The question here is at which thickness of a film with (010) faces the band gap of Al2GaN3 (Imm2) comes within 0.04 eV of 2.38 eV. I answered it with PBEsol calculations in VASP. Only the settings 4.7, 9.4, 14.1 and 18.7 Å are open to calculation here.

My first run was at 4.7 Å, and the result is 1.51 eV. My first run used a setting at one end of the range, and its value came out too low. That leaves only the settings on one side, so I ran 14.1 Å next. It gives 2.28 eV.

Since the step went the right way but stopped short, I continued to 18.7 Å, which gives 2.38 eV. This is within the tolerance, so I ended the search here.